Here's the question. We have 10 crystals that contain selenium. Which one has a mean nearest-neighbour distance of 2.479 Å, within 0.020 Å? We calculate the mean nearest-neighbour distance with PBE+D4 in CP2K 2026.2, one candidate at a time. First, the mean atomic mass. We already have it for all of them:

\begin{tabular}{lrr}
\hline
candidate & structure & mean atomic mass (u) \\
\hline
Cu2Se & antifluorite & 68.69 \\
Ga2TeSe & P-6m2 & 86.50 \\
Bi2Sb2Te3Se3 & Cm & 128.12 \\
MgZn2Se2S & I-4m2 & 57.51 \\
Te5Se & C2 & 119.50 \\
Zn8Te4SeS3 & I-4m2 & 75.54 \\
AgSe & zinc blende & 93.42 \\
GaSe & P6\_3mc & 74.35 \\
BiSb3Se2S4 & Cm & 86.04 \\
Hg2TeSe & P-4m2 & 151.94 \\
\hline
\end{tabular}

In crystals that contain selenium, earlier results link the two. A higher mean atomic mass mostly means a larger mean nearest-neighbour distance. We let that steer the choice.

The first run is BiSb3Se2S4, and it gives 2.760 Å. The value is too high, so we move to a lower mean atomic mass. We take MgZn2Se2S (57.51 u) and get 2.431 Å. The straight line through the last two results hits the target near 61.67 u in mean atomic mass. Of the crystals left, Cu2Se is nearest, with 68.69 u. It comes out at 2.493 Å. That matches 2.479 Å. This is the one. It took three runs.